Screening crystals of three elements for a target electronic permittivity

Which of 12 crystals of three elements has an electronic permittivity of 4.627, to within 0.300? Each candidate is calculated in turn with PBEsol in VASP.

The candidates and their minimum direct gap, taken from earlier calculations, are shown below.

```
candidate          minimum direct gap (eV)
MgV2O6 (C2/m)                         2.68
Mg3HgSe4 (P-43m)                      1.33
NaCO2 (P2_1/c)                        3.39
MgMoO4 (I4_1/amd)                     3.68
TaGaO4 (P2/c)                         3.61
GaAlP2 (Pmn2_1)                       1.43
TiSi3O8 (P-4)                         4.48
Ba2OsH6 (Fm-3m)                       2.16
Hf2SN2 (P6_3/mmc)                     1.89
Al4InN5 (R3m)                         1.32
Sc2AlN3 (I-4m2)                       2.34
HfSnO4 (I4_1/amd)                     2.49
```

The choice is guided by earlier results for crystals of three elements: in these, the electronic permittivity is mostly lower where the minimum direct gap is larger.

1. First, MgMoO4 is calculated: 3.593.
2. Since this lies below the target, the next candidate is NaCO2, with a smaller minimum direct gap of 3.39 eV. It gives 2.359.
3. For NaCO2 the result moves away from the target, which shows that the minimum direct gap does not decide everything. As the result is too low, the search moves to a smaller minimum direct gap, choosing Ba2OsH6 (2.16 eV). This gives 4.610.

This is the crystal that matches 4.627, so the search finishes here.